**Which of the crystals that contain silver meets a longitudinal speed of sound target**

Of 16 crystals that contain silver, which reaches a longitudinal speed of sound of 3.337 km/s (tolerance 0.080 km/s)? Each candidate is calculated in turn with PET-OMat-S in UPET. Each candidate's mean atomic mass is already available:

| candidate | mean atomic mass (u) |
|---|---|
| In2Ag3Bi2 (C2/m) | 138.74 |
| Cu5AgSn2 (Pmm2) | 82.88 |
| Co6AgIr (P-6m2) | 81.71 |
| MgAg2SiTe4 (I-4) | 97.32 |
| Co2Cu4Ag (C2/m) | 68.56 |
| Ti6AgAu (Fm-3m) | 74.01 |
| Y4InAgHg2 (R-3m) | 122.44 |
| CdAg2SiSe2S2 (C2) | 72.29 |
| Co2Ag (CdI2 type) | 75.25 |
| Ag2SnPbS4 (C2/m) | 83.74 |
| In2AgSn (P4/mmm) | 114.05 |
| Co6NiAg (P-6m2) | 65.02 |
| NiAgSb2 (P-3m1) | 102.52 |
| MgHfTlAg (F-43m) | 128.76 |
| Mn2ZnAg (P4/mmm) | 70.78 |
| Ag4TeSe5 (I4/m) | 95.39 |

Guide for the search: in crystals that contain silver, earlier results pair a higher mean atomic mass mostly with a lower longitudinal speed of sound. First candidate: In2Ag3Bi2, with a longitudinal speed of sound of 2.599 km/s. Since the value is below the target, In2AgSn follows, with its lower mean atomic mass of 114.05 u. It gives 2.725 km/s. A lower mean atomic mass should raise the result. Candidate MgAg2SiTe4 (97.32 u) gives 3.386 km/s. The target was 3.337 km/s, and this crystal meets it. Search stopped after three runs.